Locating the pressure at which Hf2Ti3Mo3N8 (Pm) attains a target lattice parameter b

This search seeks the pressure for which Hf2Ti3Mo3N8 (Pm) has a lattice parameter b of 3.009 Å, with a tolerance of 0.002 Å. Each run is a PBE calculation performed in VASP. Within this study, a crystal can be evaluated at 0, 5, 10 and 15 GPa only.

The initial setting is 0 GPa. This gives 3.049 Å.

So far the value is too high. It is known that pressure usually shortens the lattice parameters. The search therefore moves to 10 GPa, and the result is 3.021 Å.

A linear estimate from the last two runs places the target near 14.3 GPa. The closest setting available is 15 GPa, which yields 3.009 Å.

With this result inside the tolerance, the search is complete after three runs.